Setting the density of Ba3Ti2SnO9 (Cmmm) by strain along [100] under uniaxial stress

At what strain along [100] under uniaxial stress does the density of Ba3Ti2SnO9 (Cmmm) reach 6.55 g/cm³, within 0.01 g/cm³? Calculations with r2SCAN in the unnamed plane-wave code answer this. The choice of setting is limited to -2.4, -1.2, 0, +1.2 and +2.4 %.

We start at 0 % and get 6.46 g/cm³. So far the result is too low. We know that stretching a crystal usually lowers its density. That points to -1.2 %, which gives 6.51 g/cm³.

By a linear estimate, the target lies at about -2.2 %. The closest available setting is -2.4 %, and it gives 6.55 g/cm³. This is within the tolerance. The search ends.